Aim: find the biaxial strain in the (001) plane at which Na2Mg2CS (P4mm) has a minimum direct gap of 0.84 eV, within 0.01 eV. Method: PBEsol, run in VASP. Runs are possible only at -1.5, -0.75, 0, +0.75 and +1.5 %.

A first run is made at +1.5 %. It gives 0.82 eV.

+0.75 % comes next and gives 0.84 eV. The opening run, made at the end of the range, came out too low, which left only one direction to search. This is close enough: 0.84 eV at +0.75 %. Two runs were needed.